Using PBEsol in GPAW 26.7.0, we search for the thickness of a film with (11-20) faces at which the mean nearest-neighbour distance of AlInO3 (R3m) lies within 0.0010 Å of 1.8830 Å. In this exercise the calculations can be carried out only at the settings 6.5, 8.1, 9.7 and 11.4 Å, so the answer must be chosen from among these values.

Starting at 8.1 Å, we find 1.8956 Å. This is too high, and a single run does not tell us which way to go, so we make a second run at 11.4 Å. It gives 1.9035 Å.

Since the value moved away from the target, we go to 6.5 Å on the other side instead and find 1.8823 Å. That is close enough to 1.8830 Å to meet the tolerance, and the search is therefore finished.

For reference, every run from this exercise is collected in the following table in the order it was carried out.

| thickness (Å) | mean nearest-neighbour distance (Å) |
|---|---|
| 8.1 | 1.8956 |
| 11.4 | 1.9035 |
| 6.5 | 1.8823 |